## TaNb5N6 (C2/m): mean nearest-neighbour distance against biaxial strain in the (001) plane

For TaNb5N6 (C2/m), the mean nearest-neighbour distance depends on the biaxial strain in the (001) plane. This search finds the biaxial strain in the (001) plane that gives a mean nearest-neighbour distance of 2.14 Å, within 0.01 Å. The calculations are done with PET-MAD-S 1.6 in UPET. Only the settings -2, -1, 0, +1 and +2 % are available for runs.

A first calculation is made at 0 %. It returns 2.17 Å. The value so far is too high. Since stretching a crystal usually moves its atoms apart, the next setting is taken from the side this points to. That setting is −1 %. It gives 2.16 Å.

A straight line through the last two runs reaches the target at about −3.0 %. The nearest available setting is −2 %. The run at −2 % gives 2.14 Å. This meets the tolerance. The workflow ends the search.

The table below lists all runs described above, in the order in which they were made.

```
strain (%)  mean nearest-neighbour distance (Å)
0                                          2.17
−1                                         2.16
−2                                         2.14
```